Among 9 crystals that contain germanium, we look for one with an elastic constant C13 of 38.45 GPa, within 4.00 GPa. Each candidate is calculated in turn with PET-OMat-S in UPET.

The table lists the volume per atom of every candidate, taken from earlier calculations.

\begin{tabular}{lr}
\hline
candidate & volume per atom (Å³) \\
\hline
FeCo3Si3Ge (R3) & 11.280 \\
GeSnC14 (P-42m) & 7.646 \\
CaCuGeSe3 (P-6) & 23.996 \\
Hf2SiGeS2 (P-4m2) & 17.085 \\
Zr10Ge7 (P-31m) & 19.666 \\
HfSiGe2 (P-4m2) & 25.050 \\
Fe6GeAs (R-3m) & 11.601 \\
CoNiGe4 (P4/mmm) & 15.249 \\
HfGeO4 (I-4m2) & 12.608 \\
\hline
\end{tabular}

Previous work on crystals that contain germanium shows that their volumes per atom and elastic constants C13 mostly move in opposite directions, which guides the selection.

1. The first candidate is CoNiGe4, with an elastic constant C13 of 98.88 GPa.
2. The result is above the target. We turn to CaCuGeSe3, whose volume per atom is larger at 23.996 Å³, and obtain 17.61 GPa.
3. A straight line through the last two results puts the target at a volume per atom of about 21.753 Å³. Of the remaining candidates, Zr10Ge7 comes nearest, with 19.666 Å³, and it gives 60.99 GPa.

No crystal meeting the condition was found in three runs. Taken together with the guiding rule, the results narrow the wanted volume per atom to the interval between 19.666 Å³ and 23.996 Å³. The untried candidates all lie outside it, so the search ends. The closest value obtained was 17.61 GPa, for CaCuGeSe3.